The aim of this series is to determine at which pressure the elastic constant C44 of CsCl (CsCl type) reaches 8.93 GPa, within 1.00 GPa. Calculations with PBEsol in Quantum ESPRESSO 7.5 are used to answer this. The available settings are limited to 0, 1.5, 3, 4.5 and 6 GPa, and calculations at intermediate values are not possible.

The initial run was made at 6 GPa and produced 28.62 GPa. The first run used the setting at one end of the range, and its value came out too high. That leaves only the settings on one side, so 4.5 GPa is tried next. It gives 23.98 GPa. A linear estimate from the last two results places the target at about -0.4 GPa. The run was made at 0 GPa, the closest setting available, and yielded 9.02 GPa. This lies within the tolerance of the target, and the search is concluded after three runs.

A summary of every run described above follows, listed in the order in which the runs were completed.

```
pressure (GPa)  C44 (GPa)
6                   28.62
4.5                 23.98
0                    9.02
```